## Finding the biaxial strain in the (100) plane that gives Zr2Hf3N5 (Immm) the wanted density

The question here is what biaxial strain in the (100) plane brings the density of Zr2Hf3N5 (Immm) to 11.023 g/cm³, to within 0.030 g/cm³. Calculations with r2SCAN in VASP 6.6.1 answer it. Calculations were possible at -2, -1, 0, +1 and +2 %, and at no other settings.

At +2 % the result is 10.877 g/cm³.

Stretching a crystal usually lowers its density. Given that the value is too low, 0 % is the sensible next setting, and it gives 11.169 g/cm³.

A straight line through the last two runs reaches the target at about +1.0 %. The nearest available setting is +1 %, which gives 11.024 g/cm³.

That is within the tolerance, so the search stops here.